## Reaching a target lattice parameter a for La2AlRuO6 (P4/mmm) by adjusting the pressure

In this example we search for a value of the pressure. At that value, the lattice parameter a of La2AlRuO6 (P4/mmm) should be 3.787 Å, give or take 0.003 Å. We use PBEsol in GPAW for every run. Only the following settings can be chosen for a run: 0, 3, 6 and 12 GPa.

The first run is at 3 GPa. It gives 3.835 Å. The current value is too high. Here the physics helps, since pressure usually shortens the lattice parameters. The next setting is therefore 12 GPa. It gives 3.789 Å. This is within the tolerance. So the search stops here.